This search covers 9 crystals that contain sulfur. The goal is a minimum direct gap of 0.24 eV, within 0.05 eV. Candidates are calculated one at a time with LDA in GPAW 26.7.0. These calculations start from structures relaxed with PBEsol. The following table gives the known mean atomic mass of every candidate.

| candidate | structure | mean atomic mass (u) |
|---|---|---|
| ZnCd3Se2S2 | P3m1 | 78.1 |
| KLiTaNbS6 | R3 | 51.2 |
| Zr2SN2 | P6_3/mmc | 48.5 |
| Ag6AsPS6 | R3 | 67.5 |
| YAgTeS | R3m | 89.1 |
| Pb6Te2Se3S | Pm | 147.3 |
| Na2CdSnSe3S | Cm | 68.3 |
| Li5PS4Cl2 | Amm2 | 22.1 |
| Ga2SeS | Pmn2_1 | 62.6 |

The choice is guided by earlier results for crystals that contain sulfur. In those, the mean atomic mass and the minimum direct gap mostly move in opposite directions. A higher mean atomic mass therefore points to a smaller minimum direct gap.

We begin with Na2CdSnSe3S, which gives 0.81 eV.

The last result is too high. We therefore try YAgTeS, whose mean atomic mass of 89.1 u is higher. This gives 1.53 eV.

With YAgTeS, the result moved in the wrong direction. The rule of thumb failed here. Other factors besides the mean atomic mass must matter. The search goes on. We are above the target. Next is Pb6Te2Se3S, with a higher mean atomic mass of 147.3 u. Its result is 0.27 eV.

This is the crystal we were looking for. The search stops here.